# Search over biaxial strain in the (001) plane for the target density of CoNi2Cu (C2/m)

The goal is the biaxial strain in the (001) plane that brings the density of CoNi2Cu (C2/m) to 9.22 g/cm³, with a tolerance of 0.02 g/cm³. The runs use PBEsol in VASP. We can run calculations only at -2, -1, 0, +1 and +2 %.

The first run, at 0 %, gives 9.40 g/cm³. The value so far is too high. Since stretching a crystal usually lowers its density, the search moves to +2 %, which gives 9.21 g/cm³. The result matches the target of 9.22 g/cm³ within the tolerance, and the search stops after two runs.